**Search among crystals of three elements for a target mean nearest-neighbour distance**

Target: a mean nearest-neighbour distance of 2.898 Å, within 0.050 Å. Candidates: 14 crystals of three elements. Each is calculated in turn with rVV10 in VASP 6.6.1. The candidates and their known mean atomic masses are as follows.

```json
[
  {"candidate": "AlBAs2 (P-3m1)", "mean atomic mass (u)": 46.91},
  {"candidate": "W2Te3Se (Cm)", "mean atomic mass (u)": 138.24},
  {"candidate": "CdPbS2 (P4/mmm)", "mean atomic mass (u)": 95.93},
  {"candidate": "CrMo3O12 (Pm)", "mean atomic mass (u)": 33.24},
  {"candidate": "ScB2N3 (R32)", "mean atomic mass (u)": 18.10},
  {"candidate": "WSnTe4 (P3m1)", "mean atomic mass (u)": 135.49},
  {"candidate": "PdSeS (P2_1/c)", "mean atomic mass (u)": 72.48},
  {"candidate": "CuSnO2 (P4mm)", "mean atomic mass (u)": 53.56},
  {"candidate": "HfGeN2 (R3m)", "mean atomic mass (u)": 69.78},
  {"candidate": "TiAl3N4 (P-43m)", "mean atomic mass (u)": 23.11},
  {"candidate": "TiPdTe4 (P2/m)", "mean atomic mass (u)": 110.78},
  {"candidate": "WMoO6 (Amm2)", "mean atomic mass (u)": 46.97},
  {"candidate": "BaSnO2 (Cmc2_1)", "mean atomic mass (u)": 72.01},
  {"candidate": "HfTiSe6 (Pm)", "mean atomic mass (u)": 87.52}
]
```

Earlier results for crystals of three elements show a trend. Those with a higher mean atomic mass mostly have a larger mean nearest-neighbour distance. This guides the choice of candidates.

First, PdSeS is tried. Its mean nearest-neighbour distance is 2.325 Å. Too low. The next pick is WSnTe4, whose mean atomic mass is higher, at 135.49 u. It gives 2.906 Å. The condition is fulfilled by this crystal. No further candidates are examined.